Finding the strain along [001] under uniaxial stress that gives BaZrO3 (cubic perovskite) a target density

The target is a density of 6.313 g/cm³ for BaZrO3 (cubic perovskite), within 0.008 g/cm³. We calculate with PBEsol in VASP 6.6.1 to locate the strain along [001] under uniaxial stress that gives it. Runs are available at -2, -1, 0, +1 and +2 % and at no other setting.

At +2 %, the first calculation yields 6.202 g/cm³. It is known that stretching a crystal usually lowers its density. As the present result is too low, the search continues with 0 % and finds 6.277 g/cm³. Drawing a straight line through the last two results places the target near −1.0 %. We take −1 %, the nearest setting we can use, and obtain 6.315 g/cm³. With this the search reaches 6.313 g/cm³ within the tolerance and stops.

The following table records all runs of this study in the sequence in which we perform them.

```
strain (%)	density (g/cm³)
2	6.202
0	6.277
-1	6.315
```